At which biaxial strain in the (001) plane does the strain normal to the plane of Hf2Ti3NbN6 (C2/m) reach 0.87 %, within 0.10 %? I answer this question with PET-MAD-S 1.6 calculations in UPET. I can only run the calculation at the following settings: -2, -1, +1 and +2 %.

The first run, at +1 %, gives −0.53 %. My result is too low at this point. Since a crystal that is stretched in a plane usually gets thinner across it, the next setting should be −2 %. It gives 1.13 %. Somewhere between −2 % and +1 % the target must be reached, so I run −1 % next. The result is 0.54 %. Neither −2 % nor −1 % gives a result within the tolerance, although the target of 0.87 % lies between them and no setting is available in between. The closest is −2 % with 1.13 %. Interpolating linearly, I estimate that the target is reached at about −1.6 %.